### Finding the share of B replaced by Al that gives BN (P-6m2) a chosen mean nearest-neighbour distance

For BN (P-6m2), the question is which share of B replaced by Al brings the mean nearest-neighbour distance to 1.5589 Å within 0.0200 Å. Calculations with rVV10 in VASP were used to find out. In practice, runs were possible at the following settings and no others: 0, 25, 50, 75 and 100 %.

I started at 75 %, which gives 1.7485 Å.

This is too high. One result is not enough to tell which way to move, so a second run was done at 50 %, and it gives 1.6667 Å.

A linear estimate from the last two runs puts the target at roughly 17 %, so the next run was at 25 %, the closest setting available. It gives 1.5695 Å.

Since this is within the tolerance, the search stopped at this point, having taken three runs.

For reference, every run is summarised in the following table in the order it was performed.

| share replaced (%) | mean nearest-neighbour distance (Å) |
|---|---|
| 75 | 1.7485 |
| 50 | 1.6667 |
| 25 | 1.5695 |